The task is to find, among 14 crystals of space group R3m, one with a volume per atom within 0.80 Å³ of 25.17 Å³. Each candidate requires a separate PBE calculation in Quantum ESPRESSO 7.5. Known mean atomic mass of the candidates:

| candidate | mean atomic mass (u) |
|---|---|
| Hf3V2CN4 | 70.5 |
| Al2In2BN5 | 36.4 |
| Ga2BiSb | 117.5 |
| Al2In2As3P | 67.4 |
| HfVMoC2 | 69.9 |
| MgRuP2 | 46.8 |
| TiSiC2 | 25.0 |
| Zn4CdSe5 | 76.9 |
| ZnCd2HgSe2S2 | 89.1 |
| NaNbO3 | 32.8 |
| Cd5Te2Se2S | 100.7 |
| SiGe3 | 61.5 |
| HfTiPb2O6 | 73.7 |
| MgTiO3 | 24.0 |

The choice is guided by earlier results for crystals of space group R3m, in which a higher mean atomic mass was mostly accompanied by a larger volume per atom. MgTiO3 is calculated first. Its volume per atom is 12.08 Å³. Too low. Next: Hf3V2CN4, with a higher mean atomic mass (70.5 u). Result: 10.81 Å³. The result for Hf3V2CN4 runs counter to the expected trend and moves away from the target, which shows that more than the mean atomic mass is involved. Further candidates are calculated. Since the value lies below the target, Ga2BiSb is chosen for its higher mean atomic mass of 117.5 u. It yields 31.61 Å³. A linear estimate gives about 102.9 u for the mean atomic mass required. Among the candidates not yet calculated, Cd5Te2Se2S is closest at 100.7 u. Its result is 31.61 Å³. Too high. Next: Zn4CdSe5, with a lower mean atomic mass (76.9 u). Result: 24.64 Å³. This is the crystal sought. The search is complete after five runs.